Locating a specified minimum direct gap among crystals that contain indium

One candidate at a time, LAK calculations in VASP give the minimum direct gap of 12 crystals that contain indium, until one reaches 1.402 eV within 0.100 eV.

Values of the mean nearest-neighbour distance, known from earlier calculations, are available for every candidate:

```
candidate      structure  mean nearest-neighbour distance (Å)
LaYIn2O6            P3m1                               2.2866
Al2GaInP4             Pm                               2.3979
In2AsP             P-4m2                               2.6229
YInH6O6              P-6                               1.1630
InBSbP              P3m1                               2.2310
LiInSi      half-Heusler                               2.7286
NbIn2SbO8             P2                               1.9908
AlIn2AsP2           P3m1                               2.5023
Al3InAs2P2            Pm                               2.4255
Y3Al2InN6           P31m                               2.0359
AlIn4Sb5             R3m                               2.8375
Ba2NbInO6          Fm-3m                               2.2320
```

In crystals that contain indium, the minimum direct gap is mostly smaller when the mean nearest-neighbour distance is larger, as earlier results show. The search uses this trend to pick candidates.

1. The search starts with Ba2NbInO6, which gives 3.944 eV.
2. With the value too high, LiInSi follows, with a larger mean nearest-neighbour distance of 2.7286 Å. It yields 1.353 eV.

The value meets the target 1.402 eV within the tolerance, so this crystal is the result of the search.